Finding the biaxial strain in the (100) plane at which Hf6CN3 (Pm) attains a chosen density

This section concerns the biaxial strain in the (100) plane needed for the density of Hf6CN3 (Pm) to reach 13.228 g/cm³, within a tolerance of 0.030 g/cm³. I ran PET-OMAD-S calculations in UPET 0.3.1 at successive settings. Calculations can be carried out only at the following settings: -1.5, -0.75, 0, +0.75 and +1.5 %.

The initial calculation at 0 % resulted in 13.533 g/cm³. Given that stretching a crystal usually lowers its density, and that the value so far was too high, the appropriate next setting was +0.75 %. At this setting I found 13.379 g/cm³.

The last two runs, joined by a straight line, point to about +1.49 %. At +1.5 %, the closest available setting, I obtained 13.229 g/cm³. With this value inside the tolerance, I stopped the search after three runs in total.